**Adjustment of pressure to reach a specified density for NaLiNb2O6 (R3)**

The pressure required for the density of NaLiNb2O6 (R3) to reach 4.71 g/cm³, within a tolerance of 0.02 g/cm³, is located by a series of PET-OMAD-S runs in UPET. Calculations were restricted to 0, 2, 4 and 8 GPa.

The first run, at 0 GPa, gives 4.54 g/cm³. 2 GPa was tried next, because the value so far was too low and pressure raises the density. It gave 4.63 g/cm³. Linear estimation based on the last two runs gives a setting of about 3.8 GPa. The run at 4 GPa, the closest available, results in 4.71 g/cm³. With this value, the target of 4.71 g/cm³ is reached within the tolerance after three runs, and the search was stopped.